Which of 10 crystals that contain hydrogen has a volume per atom of 9.36 Å³, to within 0.20 Å³? To answer this, the volume per atom is calculated for one candidate at a time, with LDA in GPAW 26.7.0.

As a guide, the table below shows the mean atomic mass of each candidate, known beforehand.

| candidate | mean atomic mass (u) |
|---|---|
| BaHfH6 (C2/m) | 40 |
| CaSnH4 (P-6m2) | 27 |
| Li6H5F (C2/m) | 5 |
| CaPdH3 (cubic perovskite) | 30 |
| HS (zinc blende) | 17 |
| Li2NiH4 (I4/mmm) | 11 |
| Hg2H (CdI2 type) | 134 |
| KTlH4N2 (Pm) | 34 |
| YH3O3 (P6_3/m) | 20 |
| CaCuH3 (cubic perovskite) | 21 |

Among crystals that contain hydrogen, a higher mean atomic mass has mostly gone together with a larger volume per atom in earlier results, and this is used to choose among the candidates. The search begins with YH3O3, for which the calculation gives 8.01 Å³. As the result lies below the target, the next choice is BaHfH6, with a higher mean atomic mass of 40 u. It gives 9.04 Å³. The result is below the target. We therefore move to a higher mean atomic mass and take Hg2H (134 u), which gives 16.37 Å³. At this point the search stops. To fit, a crystal would need a mean atomic mass somewhere between 40 u and 134 u, as the rule behind the search and the values obtained so far suggest. None of the untried candidates has a mean atomic mass in that interval. The nearest value was 9.04 Å³, for BaHfH6.